For MgTe (wurtzite), a longitudinal speed of sound of 3.827 km/s is wanted, with a tolerance of 0.050 km/s. The share of Te replaced by S is changed from run to run, and the longitudinal speed of sound is calculated each time with PBEsol in VASP. It should be kept in mind that runs are possible at 0, 25, 50, 75 and 100 % and at no other settings.

First, the calculation is run at 25 %, giving 3.961 km/s. This value is too high. From a single run it cannot be told in which direction to go, so a second run is made at 75 %. It gives 5.115 km/s. Since the last step went the wrong way, a setting on the other side is tried next: 0 %. This gives 3.687 km/s. The search ends here without success. Between 0 % and 25 % there is no further setting, and the target of 3.827 km/s is passed somewhere between their results, yet both lie outside the tolerance. 25 % gives the nearest value, 3.961 km/s. Interpolating linearly, about 13 % would be needed.